We look for the biaxial strain in the (100) plane at which the strain normal to the plane of LiBeAs (P4/nmm) reaches 0.290 % within 0.050 %, and answer this with LDA calculations in Quantum ESPRESSO. Calculations are possible at -3, -1.5, +1.5 and +3 % and at no intermediate or further settings.

The search begins at −3 %, where the result is 0.572 %. The value so far is too high. Since a crystal that is stretched in a plane usually gets thinner across it, the next run moves to −1.5 %, which gives 0.271 %. This is close enough to the target of 0.290 %, which ends the search after two runs. Between the runs, the value of exactly 0.290 % corresponds to about −1.59 %.